# ZnSiN2 (R3m): finding the right pressure for a target lattice parameter c

At which pressure does the lattice parameter c of ZnSiN2 (R3m) come to 15.420 Å, give or take 0.010 Å? We answer this with PBE+D3(BJ) runs in VASP 6.6.1. The available settings are limited to 0, 3, 6 and 9 GPa, and the answer must be sought among these.

First run at 0 GPa: 15.562 Å. 3 GPa is the next setting to try, since the current value is too high and pressure usually shortens the lattice parameters. It comes out at 15.485 Å.

A straight line through the last two runs hits the target at about 5.5 GPa. The nearest available setting is 6 GPa, which gives 15.414 Å. Close enough to 15.420 Å, so we're done.